Calculations with PBE+D3(BJ) in CP2K are used to search 10 crystals of space group P3m1 that contain antimony. The target is a maximum zone-centre phonon frequency without LO shift of 226.40 cm⁻¹, with a tolerance of 20.00 cm⁻¹. One candidate is calculated at a time. The table below gives the mean nearest-neighbour distance of each candidate, taken from earlier calculations.

```
candidate   mean nearest-neighbour distance (Å)
Al2GaSb2As                                 2.56
AlInSbAs                                   2.56
GaInSb2                                    2.72
ZnHgSbI                                    2.74
AlInSbN                                    2.16
GaIn2Sb3                                   2.76
AlInSbP                                    2.49
InBSbN                                     1.90
In4Sb3P                                    2.73
AlB2SbP2                                   2.12
```

Earlier results suggest a rule that holds for crystals of space group P3m1 that contain antimony. Where the mean nearest-neighbour distance is larger, the maximum zone-centre phonon frequency without LO shift is mostly lower. We follow this rule in choosing candidates. The starting candidate is Al2GaSb2As. The value obtained is 360.69 cm⁻¹. Too high. We move to a larger mean nearest-neighbour distance and select ZnHgSbI, with 2.74 Å. There the value is 203.45 cm⁻¹. On a linear estimate, the target corresponds to a mean nearest-neighbour distance of about 2.71 Å. The nearest remaining candidate is GaInSb2, with a mean nearest-neighbour distance of 2.72 Å. It yields 222.00 cm⁻¹. This crystal meets the requirement, and the search ends.